### A search over share of In replaced by Al for a chosen mean nearest-neighbour distance of In2BAs2P (I-4m2)

This search concerned the share of In replaced by Al needed for In2BAs2P (I-4m2) to reach a mean nearest-neighbour distance of 2.3754 Å, within 0.0060 Å. The mean nearest-neighbour distance was calculated with MACE-MPA-0+D3(BJ), using MACE. Only the settings 0, 25, 50, 75 and 100 % were available for the runs.

The search began at 25 %, which gave 2.3180 Å. Too low a value had been obtained, and with only one run the direction was unclear. At 50 %, the second run gave 2.2934 Å. That step moved away from the target, and a run on the other side, at 0 %, gave 2.3751 Å. That value was close enough to 2.3754 Å, and no further runs were made. In total the search took three runs.

All runs described above are listed below in the order in which they were carried out.

```json
[
  {"share replaced (%)": 25, "mean nearest-neighbour distance (Å)": 2.3180},
  {"share replaced (%)": 50, "mean nearest-neighbour distance (Å)": 2.2934},
  {"share replaced (%)": 0, "mean nearest-neighbour distance (Å)": 2.3751}
]
```